**Finding the strain along [001] under uniaxial stress that sets the density of PtSi (Pnma)**

For PtSi (Pnma) we seek the strain along [001] under uniaxial stress that brings its density to 12.03 g/cm³, allowing a tolerance of 0.01 g/cm³. The calculations are run with PBE in VASP. The settings at which a run can be made are -1.6, -0.8, 0, +0.8 and +1.6 %, and none besides.

The first run, at 0 %, gives 12.06 g/cm³. Our value is too high at this stage. Since stretching a crystal usually lowers its density, the next setting to try is +0.8 %, and it gives 12.03 g/cm³. This lies within the tolerance, so we are finished after two runs.